**How the biaxial strain in the (100) plane can be chosen to give AlAg2Pt2As (P4mm) a set strain normal to the plane**

For AlAg2Pt2As (P4mm), we look for the biaxial strain in the (100) plane that brings the strain normal to the plane to -1.41 %, allowing a deviation of 0.20 %, and we do so by running PBEsol calculations in VASP. The only settings at which we can run the calculation are -1, -0.5, +0.5 and +1 %.

The first run, at +0.5 %, gives -0.76 %. To correct a value that is too high, we use the fact that a crystal that is stretched in a plane usually gets thinner across it. It points to +1 % as the next setting, for which we find -1.50 %. At +1 % we have -1.50 %, close enough to -1.41 %, and the search is complete after two runs.